# Crystals of space group P3m1: search by minimum direct gap

Among 11 crystals of space group P3m1, one with a minimum direct gap of 0.89 eV (tolerance 0.06 eV) is wanted. Candidates are calculated singly with PBEsol in ABINIT. Earlier calculations give the following values of formation energy for the candidates.

```
candidate   formation energy (eV/atom)
GaInB2N4                         −0.25
HgPbSe2                          −0.22
Al6SbAs4P                        −0.37
LuCuNCl                          −1.07
Sc2GaInN4                        −1.01
YAl5N6                           −1.41
Ga6As5P                          −0.32
Al2GaIn3P6                       −0.33
SrGaSiH                          −0.47
Al3SbAsP                         −0.32
AlGa2Sb2As                       −0.19
```

Previous results for crystals of space group P3m1 show formation energy and minimum direct gap moving in opposite directions in most cases, with a higher formation energy usually paired with a smaller minimum direct gap. This guides the selection.

Starting with AlGa2Sb2As, we obtain a minimum direct gap of 0.18 eV. Too low. The next candidate, SrGaSiH, has a lower formation energy of −0.47 eV/atom and gives 1.13 eV. A straight line through the last two results puts the target at a formation energy of about −0.40 eV/atom. Of the remaining candidates, Al6SbAs4P comes nearest (−0.37 eV/atom) and gives 0.52 eV. The search was aimed at 0.89 eV and is now closed without a result. Going by the results and the rule used to pick candidates, the formation energy should lie between −0.47 eV/atom and −0.37 eV/atom. No untried candidate sits in that interval. The best approach came from SrGaSiH, with 1.13 eV.